# Looking among crystals of space group Pnnm for one with the wanted band gap

The question here is which of 12 crystals of space group Pnnm has a band gap of 1.786 eV, within 0.070 eV. The band gap is calculated with PBE in Quantum ESPRESSO, one candidate at a time.

The table below gives the known mean atomic mass of each candidate.

```
candidate  mean atomic mass (u)
OsSb2                       145
AlInCu2O4                    42
Nb2CN                        53
CoTe2                       105
TaMoN2                       76
CuPdSn2                     102
RuP2                         54
Mg3B2Se6                     52
Mg3B2S6                      26
CrB4                         19
WP2O8                        34
Mg3B2O6                      17
```

Among crystals of space group Pnnm, a higher mean atomic mass has mostly gone with a smaller band gap in earlier results. That helped decide which candidate to try. I started with TaMoN2, which gave 0.000 eV. Since the result is below the target, I moved to a lower mean atomic mass and took Mg3B2S6 (26 u), which gave 1.792 eV. That matches the target of 1.786 eV within the tolerance, so this is the crystal I was looking for. It took two runs to find it.